Using PBE in VASP 6.6.1, we look for the share of Sc replaced by In that gives Sc3AlN4 (Pmmm) a density of 5.4 g/cm³, within 0.2 g/cm³. We are restricted to the settings 0, 33.3, 66.7 and 100 %, since these are the only ones for which calculations can be run.

At 66.7 %, the starting point, the result is 6.4 g/cm³. This is too high, and a single run does not tell us in which direction to move, so a second run is made at 33.3 %. It gives 5.3 g/cm³. The target of 5.4 g/cm³ is thus met within the tolerance, and the search ends. Exactly 5.4 g/cm³ would lie, by interpolation between the runs, at about 36.3 %.